Our aim is a crystal with a volume per atom of 23.9 Å³, within 0.7 Å³, among 13 crystals of four elements. We calculate candidates one after the other with PET-OMAD-S in UPET 0.3.1. Each candidate comes with a known mean atomic mass, listed below.

```
candidate           mean atomic mass (u)
KYNb2O6 (P4/mmm)                   40.98
MgCd3Te2S2 (P3m1)                  85.11
NbV2WGe8 (Pmmm)                    79.97
LiZr4CuSb6 (I-42m)                 97.16
NaLiHgTe2 (P-4m2)                  97.14
Cd4TeSe2S (Pmm2)                   95.91
TiCr3Al2C2 (P3m1)                  35.23
CdSn3Se2S2 (R-3m)                  86.33
HfSi2GeO8 (P3)                     36.27
ScRh6Te2C2 (Pm)                    85.60
AlGa2InAs4 (P-42m)                 72.62
Ba2TiMoO6 (P4/mmm)                 51.45
MgZnHg3Te5 (Imm2)                 132.95
```

The choice follows a trend from earlier results for crystals of four elements: where the mean atomic mass is higher, the volume per atom is mostly larger. The search begins with Ba2TiMoO6. Its volume per atom is 12.8 Å³. Too low. We therefore turn to Cd4TeSe2S, whose mean atomic mass is higher at 95.91 u, and obtain 28.7 Å³. By linear estimate from the last two results, the target lies near a mean atomic mass of 82.49 u. The closest remaining candidate, NbV2WGe8 at 79.97 u, gives 14.9 Å³. The linear estimate through the last two points is a mean atomic mass of 90.37 u. The nearest candidate still open is CdSn3Se2S2, with 86.33 u. The result is 23.9 Å³. This crystal meets the criterion, and the search closes.